# Selection of a crystal with a specified minimum direct gap from crystals of three elements

Among 11 crystals of three elements, one with a minimum direct gap of 0.50 eV, within 0.10 eV, was sought. The minimum direct gap was calculated for one candidate at a time with GPAW at the RPBE level. All structures had been relaxed previously, using PBE. The table below gives the previously known mean atomic mass of each candidate.

```
candidate  structure  mean atomic mass (u)
Mg2SiO4       P6_3mc                 20.10
ZrTiO4        Pmc2_1                 33.85
Pb2SeS          Pmmm                131.36
ScAlN2      I4_1/amd                 24.99
LiTaO3          Cmcm                 47.18
MoP2O8          Pnnm                 25.99
GaInP2           R3m                 61.62
LiTaO3        P4/mbm                 47.18
Al5BN6          P3m1                 19.15
SiPbC2           R3m                 64.83
Cd4Te3S        P-4m2                108.06
```

Among crystals of three elements, a higher mean atomic mass has mostly been found together with a smaller minimum direct gap in earlier results. The choice of the next candidate is guided by this.

The first candidate was Al5BN6, for which a minimum direct gap of 4.02 eV was obtained. Since the last result was too high, a candidate with a higher mean atomic mass was taken. For Cd4Te3S (108.06 u), 0.68 eV was obtained. A result above the target was obtained, so Pb2SeS was selected, having a higher mean atomic mass of 131.36 u. The calculation gave 0.43 eV. The target of 0.50 eV is met by Pb2SeS, with 0.43 eV. The search required three runs.